The question was at which pressure the mean nearest-neighbour distance of HgO (rock salt) reaches 2.4292 Å, to within 0.0040 Å. I've tried to answer it with MS2 calculations in VASP. The set-up only allows runs at 0, 4, 8, 12 and 16 GPa, so I can't check any intermediate values.

The first run, at 16 GPa, gave 2.3559 Å. Because pressure usually brings the atoms closer together, a value that is too low tells you which side of the range to search. I therefore went to 12 GPa and got 2.3715 Å. Going by a straight line through the two most recent runs, the target should lie near -2.8 GPa. I used the nearest available setting, 0 GPa, which gave 2.4308 Å. That falls within the tolerance, so no further runs were needed.